# Selecting among crystals that contain indium by minimum direct gap

To find a crystal among 13 crystals that contain indium with a minimum direct gap of 0.82 eV to within 0.10 eV, sequential PBEsol calculations were carried out in VASP. Prior calculations supplied the mean nearest-neighbour distance for the candidates, which is tabulated as follows.

| candidate | structure | mean nearest-neighbour distance (Å) |
|---|---|---|
| Al2Ga3InP6 | R3 | 2.37 |
| Sc3GaIn4N8 | P3m1 | 2.08 |
| Al2InAs2P | Imm2 | 2.45 |
| Al3GaInP5 | Imm2 | 2.39 |
| InAgO2 | R-3m | 2.09 |
| In3AsP2 | P3m1 | 2.56 |
| Al5InN6 | P31m | 1.91 |
| Al3In3As4P2 | Cm | 2.47 |
| Al3InO6 | C2/m | 1.83 |
| Sc3InN4 | Pmmm | 2.24 |
| LuScIn2N4 | P2/m | 2.29 |
| LuInO3 | R-3 | 2.15 |
| Y3AlInN5 | Cm | 2.15 |

The selection relied on a trend observed earlier for crystals that contain indium: where the mean nearest-neighbour distance was larger, the minimum direct gap was mostly smaller. For In3AsP2, calculated first, the minimum direct gap came out as 0.15 eV. The result fell short of the target, so a candidate with a smaller mean nearest-neighbour distance was calculated next. For Al2Ga3InP6, with 2.37 Å, the result was 1.29 eV. A linear estimate from the last two results indicated a mean nearest-neighbour distance of about 2.45 Å. The nearest remaining candidate, Al2InAs2P (2.45 Å), yielded 1.26 eV. As the result was too high, Al3In3As4P2 followed, with a larger mean nearest-neighbour distance of 2.47 Å. It gave 0.88 eV. This crystal was accordingly the one sought, and no further candidates were examined after four runs.